Selecting from crystals with the Heusler structure that contain tin by elastic constant C11

This search covers 9 crystals with the Heusler structure that contain tin. We seek an elastic constant C11 of 123.7 GPa within 4.0 GPa. Each candidate is calculated in turn with PET-OMAD-S in UPET 0.3.1.

Known values of mean nearest-neighbour distance from earlier calculations:

<table>
<tr><th>candidate</th><th>mean nearest-neighbour distance (Å)</th></tr>
<tr><td>LiNi2Sn</td><td>2.5617</td></tr>
<tr><td>YAg2Sn</td><td>2.9911</td></tr>
<tr><td>MgNi2Sn</td><td>2.6383</td></tr>
<tr><td>YPd2Sn</td><td>2.8968</td></tr>
<tr><td>YAu2Sn</td><td>2.9988</td></tr>
<tr><td>ScInSn2</td><td>3.1736</td></tr>
<tr><td>HfNi2Sn</td><td>2.6855</td></tr>
<tr><td>Li2AgSn</td><td>2.7727</td></tr>
<tr><td>YCu2Sn</td><td>2.8312</td></tr>
</table>

For crystals with the Heusler structure that contain tin, mean nearest-neighbour distance and elastic constant C11 mostly move in opposite directions in earlier results. A larger mean nearest-neighbour distance therefore suggests a lower elastic constant C11. We start with YAg2Sn. It gives 77.7 GPa. Since this is too low, a crystal with a smaller mean nearest-neighbour distance is taken next: YCu2Sn, with a mean nearest-neighbour distance of 2.8312 Å, which gives 126.0 GPa. This is the crystal sought. In total, two runs were made.